Search for a given density of states near the Fermi level among crystals that contain ruthenium

The target is a density of states near the Fermi level of 0.44 states/eV per atom, within 0.04 states/eV per atom, among 10 crystals that contain ruthenium. Each candidate is calculated in turn with r2SCAN+SOC, using VASP. Structural relaxation preceded these calculations and was done with r2SCAN. The mean atomic mass of each candidate is already known:

<table>
<tr><th>candidate</th><th>mean atomic mass (u)</th></tr>
<tr><td>Al4Ni3Ru (P4/mmm)</td><td>48.1</td></tr>
<tr><td>IrRuO4 (Cmmm)</td><td>59.5</td></tr>
<tr><td>AlRu (CsCl type)</td><td>64.0</td></tr>
<tr><td>Sr2CaRuO6 (I4/m)</td><td>41.2</td></tr>
<tr><td>AlCu2Ru (Heusler)</td><td>63.8</td></tr>
<tr><td>VRu3 (Cu3Au type)</td><td>88.5</td></tr>
<tr><td>Pd3Ru (Cu3Au type)</td><td>105.1</td></tr>
<tr><td>TaRuPb2O6 (P4/mmm)</td><td>79.2</td></tr>
<tr><td>SrCaRu2O6 (P4/mmm)</td><td>42.6</td></tr>
<tr><td>Ca2LiRuO6 (I4/m)</td><td>28.4</td></tr>
</table>

For crystals that contain ruthenium, earlier results show that the density of states near the Fermi level is mostly higher where the mean atomic mass is higher. This rule guides which candidate comes next.

1. A first calculation, for Sr2CaRuO6, yields 0.32 states/eV per atom.
2. Since the result falls short of the target, SrCaRu2O6 follows, its mean atomic mass being higher at 42.6 u. The result is 0.23 states/eV per atom.
3. Contrary to the rule of thumb, SrCaRu2O6 lands further from the target. Other factors besides mean atomic mass play a part. Since the result falls short of the target, IrRuO4 follows, its mean atomic mass being higher at 59.5 u. The result is 0.45 states/eV per atom.

That value meets the target of 0.44 states/eV per atom, so this crystal is the one looked for.